We run Quantum ESPRESSO with PBEsol at several values of the pressure until the density of LaNi2Sn2 (I4/mmm) lies within 0.030 g/cm³ of 8.260 g/cm³. Runs are possible only at 0, 2, 4 and 8 GPa, and the search therefore stays within this set.

At 0 GPa, the first calculation yields 8.089 g/cm³. The current value is too low. Since pressure raises the density, the search moves to 4 GPa, which gives 8.399 g/cm³.

A straight line through the two latest runs points to about 2.2 GPa. The closest available setting, 2 GPa, returns 8.247 g/cm³. With this result inside the tolerance around the target of 8.260 g/cm³, the search concludes after three runs.